# Selecting from crystals of space group P4/mmm by maximum zone-centre phonon frequency without LO shift

The task is to find, among 14 crystals of space group P4/mmm, one whose maximum zone-centre phonon frequency without LO shift equals 311 cm⁻¹ within 20 cm⁻¹. Calculations with PBE in GPAW are done one candidate at a time.

Each candidate's volume per atom is available from earlier calculations. These values appear in the table that follows.

```
candidate  volume per atom (Å³)
Tl2PdCl4                  32.33
KCuCl2                    24.49
Ba2InAgO4                 19.19
Sr2InAgO4                 18.14
K5ICl4                    34.79
CaTiSeO2                  16.17
TiPbTeO2                  18.92
LaYAl2O6                  10.71
CsNaTa2O6                 13.39
Al2CoMo                   13.51
Ge2SeS                    21.35
CuIr                      13.45
Ca2InAgO4                 17.41
NbAl                      16.80
```

We draw on earlier results for crystals of space group P4/mmm. In these, a larger volume per atom usually comes with a lower maximum zone-centre phonon frequency without LO shift. The search is guided accordingly.

First, Al2CoMo is calculated. Its maximum zone-centre phonon frequency without LO shift is 361 cm⁻¹. Too high. We move to a larger volume per atom and select CaTiSeO2, with 16.17 Å³. There the value is 389 cm⁻¹. Against expectation, CaTiSeO2 moved away from the target. The volume per atom is a useful guide, but not a complete one. We proceed. Since the result is above the target, we pick Sr2InAgO4 with its larger volume per atom of 18.14 Å³. That gives 715 cm⁻¹. Contrary to the guide, Sr2InAgO4 took us further from the target. Evidently the volume per atom does not decide everything. We go on. Since the result is too high, the next candidate has a larger volume per atom. Tl2PdCl4 (32.33 Å³) gives 307 cm⁻¹. The result matches the target of 311 cm⁻¹. This crystal is the one sought.